Which of 9 crystals that contain oxygen has a volume per atom of 14.699 Å³, to within 0.200 Å³? The volume per atom is obtained candidate by candidate from r2SCAN+rVV10 calculations in the unnamed plane-wave code.

Already known for all candidates is the mean atomic mass, shown in the table below.

```
candidate          mean atomic mass (u)
ScGaO3 (R-3)                      32.54
LaBiTe2O (P4/nmm)                123.82
GaAgO2 (R-3m)                     52.40
Ca2Ti2SO5 (Amm2)                  28.79
CoAuH4O4 (P-1)                    32.39
LaGaIn2O6 (R3)                    53.43
SrNb2PbO6 (Fm-3m)                 57.66
SiSn2PbO8 (Cmmm)                  50.06
Ba2TiPbO6 (P4mm)                  62.57
```

Among crystals that contain oxygen, a higher mean atomic mass has in earlier results mostly gone together with a larger volume per atom, and the selection follows this relation.

SrNb2PbO6 is taken first and gives 13.164 Å³. The value lies below the target. The search therefore moves to Ba2TiPbO6, with a higher mean atomic mass of 62.57 u, and obtains 14.251 Å³. Since the result is too low, LaBiTe2O is chosen next for its higher mean atomic mass (123.82 u). Its calculation yields 29.035 Å³. The search ended without a match. The results so far and the rule that guided the search place the wanted crystal at a mean atomic mass between 62.57 u and 123.82 u, but none of the untried candidates lies in that range. The closest result was that of Ba2TiPbO6, at 14.251 Å³.